The question here is which of 11 crystals of space group P6_3/mmc has a maximum zone-centre phonon frequency without LO shift of 726.53 cm⁻¹, within 10.00 cm⁻¹. The maximum zone-centre phonon frequency without LO shift is calculated with PBEsol in the unnamed plane-wave code, for one candidate at a time. For each of the candidates, the bulk modulus has been determined in previous calculations. The values are as follows.

```
candidate  bulk modulus (GPa)
Si                      93.86
ZnMoN2                 275.65
Nb2SnC                 177.16
V2InN                  172.17
Mg2PtSn                 91.70
Nb2Al3Ni               167.81
Al2Re                  138.37
ZnWN2                  286.18
CdWN2                  208.32
V2AlN                  191.07
Ti3AlN2                189.92
```

For crystals of space group P6_3/mmc, earlier results suggest a simple guide: a higher bulk modulus usually comes with a higher maximum zone-centre phonon frequency without LO shift. The choice of candidates follows this rule.

For the first candidate, Nb2Al3Ni, the maximum zone-centre phonon frequency without LO shift is found to be 533.81 cm⁻¹. As the last result is too low, we move to ZnMoN2, whose bulk modulus is higher at 275.65 GPa, and obtain 723.86 cm⁻¹. This is the crystal that was sought, and the search ends here.